# Ba4Ti3O10 (Cmce) and its minimum direct gap: a scan of strain along [010] under uniaxial stress

To find the strain along [010] under uniaxial stress giving Ba4Ti3O10 (Cmce) a minimum direct gap of 1.86 eV (tolerance 0.01 eV), a series of PBEsol calculations was carried out in VASP. Results can only be obtained for -2.25, -1.5, -0.75 and 0 %.

The initial calculation, at 0 %, returns 2.04 eV.

A value above the target from the first run, taken at an end of the range, leaves only one direction open. Next in that direction is −0.75 %, with a result of 2.01 eV.

Still short of the target, though in the right direction. Going further, to −1.5 %, gives 1.94 eV.

A straight line through the last two runs reaches the target at about −2.36 %. The nearest available setting is −2.25 %, which gives 1.86 eV.

This lies within the tolerance, so the search ends here.